Looking for the pressure that gives K2ZrZnO4 (F-43m) a minimum direct gap of 2.10 eV (within 0.01 eV). Using PBE in Quantum ESPRESSO. The available settings are 0, 1.5, 3 and 6 GPa. Nothing in between can be run.

Run 1, at 1.5 GPa, gives 2.15 eV. Too high. One run does not show which way to go. Second run at 6 GPa: 2.30 eV. From a straight line through the last two results: about 0.0 GPa. Nearest setting, 0 GPa, gives 2.10 eV. Close enough to 2.10 eV. Search done after three runs.